### Which of the point defects in crystals that contain yttrium has the wanted defect formation energy?

Here we search among 15 point defects in crystals that contain yttrium for one with a defect formation energy of 12.08 eV, within 0.40 eV. Each candidate is calculated in turn with PBE in the unnamed plane-wave code.

For each candidate, the outward shift of the neighbours is available from previous calculations and is listed below.

| candidate | crystal structure | defect | mean outward shift of neighbours (Å) |
|---|---|---|---|
| Y2Sc2InN5 | C2/m | N vacancy (next to 1 In, 3 Sc and 2 Y), cell of 29 atoms | 0.060 |
| Y2ScInN4 | I4/mmm | Y vacancy, cell of 31 atoms | 0.100 |
| YTaO4 | P2_1 | Y vacancy, cell of 23 atoms | 0.200 |
| YMgBiSb | P4/nmm | Mg vacancy, cell of 31 atoms | −0.095 |
| YNi5 | P6/mmm | Ni vacancy (8-fold site), cell of 35 atoms | −0.031 |
| EuY2Se4 | I-42d | Y vacancy, cell of 27 atoms | 0.120 |
| Y2AlGa2InN6 | P1 | Y vacancy (site 1 of 2), cell of 35 atoms | 0.188 |
| Y2Al2GaInN6 | P1 | In-on-Y antisite (site 1 of 2), cell of 36 atoms | −0.057 |
| LuYAl2O6 | Imm2 | Al vacancy, cell of 39 atoms | 0.120 |
| YTiSi | P4/nmm | Ti vacancy, cell of 23 atoms | −0.020 |
| YGaIn2O6 | R3 | Ga-on-Y antisite, cell of 40 atoms | −0.166 |
| YZrCl2 | – | Cl vacancy (next to 3 Y), sheet, cell of 35 atoms | 0.040 |
| Y2BiO2 | I4/mmm | O vacancy, cell of 24 atoms | 0.100 |
| Y3ScCu4 | Im-3m | Y-on-Cu antisite, cell of 32 atoms | 0.172 |
| GdYSb2 | R-3m | Y vacancy, cell of 27 atoms | −0.014 |

Within point defects in crystals that contain yttrium, earlier results show the outward shifts of the neighbours and defect formation energies mostly rising together, with a larger outward shift of the neighbours usually meaning a higher defect formation energy. This is what guides our choice.

1. Our first choice is the Ni vacancy in YNi5. Its defect formation energy is 1.73 eV.
2. Since this falls short, the next candidate should have a larger outward shift of the neighbours. We take the Y vacancy in Y2AlGa2InN6, with 0.188 Å, and get 8.45 eV.
3. The result is below the target, so we pick a crystal with a larger outward shift of the neighbours. The Y vacancy in YTaO4, at 0.200 Å, gives 12.11 eV.

The value agrees with the target within the tolerance, and the search is complete after three runs.